To find which of 11 crystals that contain phosphorus reaches a shear modulus of 56.26 GPa within 4.00 GPa, the candidates are calculated one after another with UPET 0.3.1 at the PET-OMat-S level.

As a starting point, the volume per atom of every candidate is available from earlier calculations, and these values are given in the following table.

| candidate | structure | volume per atom (Å³) |
|---|---|---|
| Ca3Ag3Sb2P | P-6 | 23.55 |
| Al3BAs2P2 | Fmm2 | 19.50 |
| Al6Sb4AsP | Pm | 27.32 |
| KPbP | Imma | 28.92 |
| K4CdP2 | R-3m | 36.84 |
| Mg3Hg3As2P | P-6 | 21.78 |
| Pt4Bi5P3 | R3 | 22.22 |
| TaNb4P5 | P-6m2 | 16.15 |
| Cr3Ru3P2 | Pm | 12.80 |
| Al3Ga3As4P2 | Cm | 22.68 |
| TaNb2WP4 | Amm2 | 15.68 |

Earlier results for crystals that contain phosphorus point to a common trend: where the volume per atom is larger, the shear modulus is mostly lower. This relation guided the choice of candidates.

Beginning with TaNb2WP4, one obtains a shear modulus of 128.40 GPa. Because the last value is too high, Al6Sb4AsP is chosen next for its larger volume per atom of 27.32 Å³, yielding 30.95 GPa. Drawing a straight line through the two most recent results places the target at a volume per atom of roughly 24.30 Å³, which leads to Ca3Ag3Sb2P (23.55 Å³) and a result of 29.44 GPa. With Ca3Ag3Sb2P the search moves away from the target, which indicates that the volume per atom alone does not decide the outcome. Because the last value is too low, Al3BAs2P2 is chosen next for its smaller volume per atom of 19.50 Å³, yielding 55.02 GPa. This crystal is therefore the one that was sought, and the search ended there.